For HfZn2GeO6 (R3), we search for the biaxial strain in the (0001) plane that brings the minimum direct gap to 2.977 eV within 0.010 eV. Each run is a PBEsol calculation in VASP 6.6.1. The choice is limited to -0.8, 0, +0.8 and +1.6 %. Runs at other settings are not possible.

We start at 0 % and obtain 2.914 eV. The result lies below the target, but a single run says nothing about the direction. A second run at -0.8 % gives 2.982 eV. Since this is within the tolerance, we stop here.